## Finding a crystal with a target defect formation energy among fluorine vacancies

We want to find which of 10 fluorine vacancies has a defect formation energy of 5.20 eV, within 0.08 eV. We calculate the defect formation energy for one candidate at a time with PBEsol in Quantum ESPRESSO 7.5.

From earlier calculations, I already know the maximum shift of a host atom of every candidate:

| candidate | crystal structure | defect | max. shift of a host atom (Å) |
|---|---|---|---|
| FeF2 | P4_2/mnm | F vacancy, cell of 23 atoms | 0.1 |
| BaPbF6 | R-3m | F vacancy, +1.6% biaxial strain in the (0001) plane, cell of 23 atoms | 0.4 |
| LiF | I4/mmm | F vacancy, −1.6% biaxial strain in the (001) plane, cell of 31 atoms | 0.0 |
| LaOF | P4/nmm | F vacancy, cell of 23 atoms | 0.0 |
| KF | rock salt | F vacancy, cell of 31 atoms | 0.1 |
| BaLiF3 | cubic perovskite | F vacancy, cell of 39 atoms | 0.1 |
| CaF2 | fluorite | F vacancy, cell of 23 atoms | 0.0 |
| Pb2BrClF2 | P4mm | F vacancy, cell of 23 atoms | 0.1 |
| RbMgF3 | P6_3/mmc | F vacancy (site 2 of 2), cell of 29 atoms | 0.1 |
| CsF | rock salt | F vacancy, cell of 31 atoms | 0.1 |

For fluorine vacancies, earlier results link a larger maximum shift of a host atom to a lower defect formation energy in most cases, and this guides the choice.

The search opens with the F vacancy in LiF, which gives 7.05 eV.

Since the last value is too high, the next candidate is the F vacancy in FeF2, with a larger maximum shift of a host atom of 0.1 Å. We obtain 5.16 eV.

We reach the target with the F vacancy in FeF2, which gives 5.16 eV, after two runs in total.